For AlInO3 (R3c), the biaxial strain in the (0001) plane was sought at which the calculated minimum direct gap equals 2.566 eV within 0.030 eV. All runs used LAK in VASP 6.6.1. For every crystal, the structure entering these calculations had first been relaxed with PBE. Runs are restricted to 0, +1.5, +3 and +4.5 %.

A value of 3.155 eV is obtained in the first run, at 0 %. Here the opening run sat at a limit of the range and came out too high. The search therefore turns to the remaining side, where +1.5 % gives 2.979 eV. Next, +4.5 % is chosen as the available setting nearest to +5.0 %, where a straight line through the last two results meets the target. It gives 2.555 eV. The result meets the target of 2.566 eV within the tolerance, which ends the search.